A crystal with a wanted maximum atomic spin moment among crystals of space group Amm2

We are given 12 crystals of space group Amm2 and need one with a maximum atomic spin moment of 2.90 μB, to within 0.20 μB. Candidates are calculated one by one using PBE+U in VASP. For each candidate, the volume per atom from earlier calculations is listed here.

| candidate | volume per atom (Å³) |
|---|---|
| GdAlFe | 18.6 |
| Cr2O3F | 10.6 |
| SrCr2SnO6 | 11.9 |
| V7FeO12F4 | 11.1 |
| V3FeO6F2 | 11.1 |
| K4FeCu3F12 | 14.3 |
| Eu3Ga6Co7Ni2 | 15.8 |
| Eu2Fe4AsP3 | 16.5 |
| V7MnO12F4 | 11.3 |
| EuAlCu | 20.9 |
| LiGd4Mg3Cd4 | 25.0 |
| V6AgO15F | 11.6 |

Since earlier results for crystals of space group Amm2 show that a larger volume per atom mostly comes with a larger maximum atomic spin moment, the volume per atom serves as a guide.

To start, we take LiGd4Mg3Cd4, which gives 7.17 μB.

Too high, then. Next is Eu3Ga6Co7Ni2, whose volume per atom of 15.8 Å³ is smaller, and it yields 6.72 μB.

To bring the value down, Cr2O3F is calculated (volume per atom 10.6 Å³, smaller): 2.81 μB.

With this crystal the search ends after three runs.